We search 11 crystals that contain tantalum for one with a minimum direct gap of 1.42 eV to within 0.10 eV. Candidates are calculated one after another using mTASK in VASP 6.6.1. The calculations start from structures that had been relaxed with r2SCAN. For all candidates, the mean atomic mass is known in advance, as given in the following table.

```
candidate   structure  mean atomic mass (u)
LiTaO2       P6_3/mmc                 54.97
Ba2TaAlO6       Fm-3m                 57.86
Sr2TaAlO6       Fm-3m                 47.92
LiTa2AgO6          R3                 57.27
Ca2TaAlO6       Fm-3m                 38.41
Ba2TaBiO6         R-3                 76.06
Li2TaBiO6          R3                 49.98
LiTa2AgS6          R3                 66.91
NaTaO2       P6_3/mmc                 58.98
Ta3NbO10           P1                 56.84
LiTa2AgSe6         R3                 95.05
```

For crystals that contain tantalum, earlier results indicate that the minimum direct gap is mostly smaller when the mean atomic mass is higher. The search makes use of this. The search begins with Sr2TaAlO6. Its minimum direct gap is 4.92 eV. The value exceeds the target, so we turn to a higher mean atomic mass and calculate LiTa2AgSe6 (95.05 u), which yields 1.23 eV. This is too low, so a crystal with a lower mean atomic mass comes next: LiTa2AgS6, whose mean atomic mass is 66.91 u. It gives 1.48 eV. No further crystals need to be examined, since this one meets the target within the tolerance.